Target: a density of 2.80 g/cm³ for BiCl3 (ReO3 type), within 0.06 g/cm³, reached by adjusting the share of Bi replaced by Y. Method: PET-MAD-S 1.6, in UPET. Within this protocol, a run can be made at each of 0, 25, 50, 75 and 100 %, and at no setting outside this list.

At 100 %, the starting point, the calculation gives 2.21 g/cm³. At the outer end of the range, the first run fell short of the target. This leaves one direction open, and the protocol continues with 75 %. The value obtained there is 2.50 g/cm³. From the last two results a linear estimate of 49 % follows. The nearest available setting to this is 50 %, which gives 2.78 g/cm³. The result lies close enough to the target of 2.80 g/cm³, and the search stops after three runs.